The question is which of 10 crystals that contain carbon has a transverse speed of sound of 5.75 km/s, within 0.20 km/s. The transverse speed of sound was calculated for one candidate at a time, with SevenNet-l3i5+D3(BJ) in SevenNet. Earlier calculations provide the volume per atom for every candidate, as shown in the following table.

\begin{tabular}{lr}
\hline
candidate & volume per atom (Å³) \\
\hline
Li2C2SN2O (Pm) & 14.736 \\
GeCO4 (F-43m) & 15.164 \\
SiC (P6\_3mc) & 10.268 \\
SiC (zinc blende) & 10.266 \\
Si4GeC5 (R3m) & 10.633 \\
HfSiC2 (P3m1) & 13.290 \\
TiSiC2 (P6\_3mc) & 11.686 \\
KCdHCO3 (P-6m2) & 13.645 \\
HfSiC2 (R3m) & 13.054 \\
Mg2SiCO6 (R32) & 10.060 \\
\hline
\end{tabular}

The choice of the next candidate is guided by earlier results for crystals that contain carbon, in which a larger volume per atom mostly coincided with a lower transverse speed of sound.

The calculation for SiC (P6_3mc), the first candidate, gives 6.21 km/s.

That is too high, so the next candidate should have a larger volume per atom: Si4GeC5, at 10.633 Å³. It gave 5.73 km/s.

This is the crystal in question, and the search ends after two runs.